The pressure is varied until the band gap of Ga3As2P (P3m1), calculated with HSE06@PBE in GPAW 26.7.0, lies within 0.01 eV of 1.39 eV. These calculations use structures previously relaxed with PBE. The choice is limited to 0, 2, 4 and 6 GPa, since runs are possible only there.

The first run, at 0 GPa, gives 1.24 eV. Too low at the end of the range: the first run leaves only one side to search. Running 4 GPa next gives 1.39 eV. The search therefore ends, since the result is within the tolerance.